**Thickness of a hydrogen-capped film with (100) faces as a handle on the electron affinity of GeSn (Pmma)**

The question is at which thickness of a hydrogen-capped film with (100) faces the electron affinity of GeSn (Pmma) reaches 3.452 eV, within 0.020 eV. I answered it with LDA calculations in CP2K 2026.2. We can only run at 4.3, 6.5, 8.6 and 10.8 Å, which means the closest match among those is the best we can report.

I started at 10.8 Å and got 3.622 eV. Since the first run used an extreme setting and its value was too high, the search can only move one way from there. The next run, with 6.5 Å, gave 3.345 eV. With the target bracketed by 6.5 Å and 10.8 Å, the next setting is 8.6 Å, between them. That gives 3.457 eV. That's within the tolerance, so the search is done.